This report tracks a search for the pressure that brings the volume per atom of GaN (zinc blende) to 11.63 Å³ within 0.02 Å³, using SevenNet-0 in SevenNet. The available settings are limited to 0, 2, 4, 6 and 8 GPa.

The first result, at 0 GPa, is 11.74 Å³.

It is known that pressure lowers the volume per atom. With the value too high, the next setting is 4 GPa, and it gives 11.50 Å³.

A straight line through the last two runs reaches the target at about 1.8 GPa. The nearest available setting, 2 GPa, gives 11.62 Å³.

The result meets the target of 11.63 Å³ within tolerance, and the search is complete.

All runs described above, in the order made:

| pressure (GPa) | volume per atom (Å³) |
|---|---|
| 0 | 11.74 |
| 4 | 11.50 |
| 2 | 11.62 |